Among 12 point defects in crystals that contain hafnium, one was sought whose change in volume per atom came to 3.87 %, to within 0.30 %. The candidates were calculated one by one with PBE, using SIESTA. The table below lists the distance to the site's neighbours of the candidates, taken from earlier calculations.

| candidate | crystal structure | defect | mean distance to neighbours (Å) |
|---|---|---|---|
| ZrHfGe2S8 | P422 | 12.5% N | 1.9113 |
| Zr2Hf2TiN5 | R-3m | 20% B | 2.3438 |
| HfNbCN | R3m | 25% Zr | 2.2969 |
| HfZnCu2S4 | I-4 | Co-doped, cell of 32 atoms | 2.2788 |
| ZrHf2C3 | P2/m | 16.7% B | 2.3878 |
| HfZn2O4 | spinel | Sc-doped, cell of 28 atoms | 2.0050 |
| Ba2HfPbO6 | P4/mmm | Sb-doped, cell of 40 atoms | 2.0694 |
| Hf4N3 | I4/mmm | 16.7% P | 2.4655 |
| HfMoN2 | P-6m2 | 25% C | 2.2212 |
| ZrHfN2 | P-6m2 | 12.5% P | 2.6059 |
| HfSn3O8 | P2/m | 12.5% N | 2.1590 |
| Sr2HfRuO6 | I4/m | 16.7% N | 2.0094 |

The selection was guided by earlier results for point defects in crystals that contain hafnium, in which the change in volume per atom was mostly larger where the distance to the site's neighbours was larger. Starting with ZrHfN2 with 12.5% P, the calculation gave 6.01 %. As the value was above the target, Hf4N3 with 16.7% P was calculated next, having a smaller distance to the site's neighbours, 2.4655 Å. It gave 7.93 %. With Hf4N3 with 16.7% P, the search moved away from the target, contrary to the rule of thumb. The distance to the site's neighbours clearly did not account for everything, and the search continued. Since the result was too high, the search moved to HfSn3O8 with 12.5% N, a crystal with a smaller distance to the site's neighbours of 2.1590 Å. Its value was 1.80 %. A straight line through the two most recent results met the target at a distance to the site's neighbours of about 2.2625 Å. Since Co-doped HfZnCu2S4 came nearest with 2.2788 Å, it was taken next and gave -0.57 %. The result for Co-doped HfZnCu2S4 moved away from the target, against the rule of thumb, so the distance to the site's neighbours was not all that counted. The search went on. Since the result was too low, the search moved to Zr2Hf2TiN5 with 20% B, a crystal with a larger distance to the site's neighbours of 2.3438 Å. Its value was 3.85 %. With this, the crystal in question had been found, and the search concluded.